## Tin-doped crystals and their substitution energies: finding a match

The question is which of 10 tin-doped crystals has a substitution energy of 0.981 eV, within 0.200 eV. We calculate the substitution energy with PBEsol in VASP, one candidate at a time.

The table below lists the distance to the site's neighbours for every candidate, taken from earlier calculations.

<table>
<tr><th>candidate</th><th>crystal structure</th><th>defect</th><th>mean distance to neighbours (Å)</th></tr>
<tr><td>AlMoSi</td><td>P3_212</td><td>Sn-doped, cell of 27 atoms</td><td>2.74</td></tr>
<tr><td>Si</td><td>diamond</td><td>Sn-doped, cell of 54 atoms</td><td>2.52</td></tr>
<tr><td>Hf6Ni16Ge7</td><td>Fm-3m</td><td>Sn-doped, cell of 29 atoms</td><td>2.46</td></tr>
<tr><td>CdSb2O6</td><td>P-31m</td><td>Sn-doped, cell of 27 atoms</td><td>2.07</td></tr>
<tr><td>GaAlN2</td><td>Pmc2_1</td><td>Sn-doped, cell of 32 atoms</td><td>2.14</td></tr>
<tr><td>Al3GaO6</td><td>R3</td><td>Sn-doped, cell of 40 atoms</td><td>2.17</td></tr>
<tr><td>Sc3In</td><td>Cu3Au type</td><td>Sn-doped, cell of 32 atoms</td><td>3.14</td></tr>
<tr><td>Cr3Si</td><td>Pm-3n</td><td>Sn-doped, cell of 32 atoms</td><td>2.60</td></tr>
<tr><td>YVO4</td><td>I4_1/amd</td><td>Sn-doped, cell of 36 atoms</td><td>1.93</td></tr>
<tr><td>Ga3AsPN</td><td>P3m1</td><td>Sn-doped, cell of 24 atoms</td><td>2.55</td></tr>
</table>

So for tin-doped crystals, the earlier results suggest a rule: when the distance to the site's neighbours is larger, the substitution energy is mostly lower. We use that to pick candidates.

So we try Sn-doped Si first, and the substitution energy is 0.626 eV. We're under the target, so the next candidate should have a smaller distance to the site's neighbours. Sn-doped Hf6Ni16Ge7 has 2.46 Å, and it comes out at 0.987 eV. Since the result is within the tolerance of the target value, this is the crystal we wanted.